# Determination of the biaxial strain in the (010) plane at which HfTa2V2C5 (Immm) attains a specified strain normal to the plane

For HfTa2V2C5 (Immm), the biaxial strain in the (010) plane is to be found at which the strain normal to the plane equals 0.7 % within 0.1 %. Runs are made with PET-OMat-S in UPET. Calculations are available only at the settings -1.6, -0.8, +0.8 and +1.6 %.

A first calculation is made at +1.6 %, with the result -0.7 %. So far the value is too low. It is known that a crystal that is stretched in a plane usually gets thinner across it, and the search is therefore moved to -0.8 %, where 0.4 % results. A straight line through the last two runs reaches the target at about -1.45 %. The nearest available setting, -1.6 %, gives 0.7 %. The tolerance is met, and no further runs are needed. In all, three runs were made.